Which strain along [110] under uniaxial stress gives SnO2 (rutile) a density of 6.984 g/cm³, to within 0.007 g/cm³? Runs with rigid-ion Morse in LAMMPS 22 Jul 2025 settle the question. You can run the calculation only at -0.8, 0, +0.8 and +1.6 %.

The search begins at +0.8 %, which gives 6.934 g/cm³. The current value is too low. From physics we know that stretching a crystal usually lowers its density, so 0 % is the sensible next choice. It yields 6.971 g/cm³. Still short of the target, you push on to −0.8 %. The result is 7.008 g/cm³. None of the available settings works. The results for −0.8 % and 0 % enclose the target of 6.984 g/cm³, and both lie outside the tolerance. Of the two, 0 % comes closest with 6.971 g/cm³. A linear estimate places the target at about −0.28 %.

For reference, the table below repeats each run from this section in the order in which it was performed.

| strain (%) | density (g/cm³) |
|---|---|
| 0.8 | 6.934 |
| 0 | 6.971 |
| −0.8 | 7.008 |